The question is which strain along [110] under uniaxial stress brings the volume per atom of Al2SbAs (P-4m2) to 25.76 Å³, within 0.02 Å³. Calculations with PBE+D3(BJ) in VASP answer it. Runs are possible only at -2, -1, 0, +1 and +2 %.

At 0 %, the first result is 25.85 Å³. So far the result is too high. Since stretching a crystal usually gives it more volume, the next setting is -1 %. It gave 25.76 Å³. This is close enough to 25.76 Å³. The search is complete.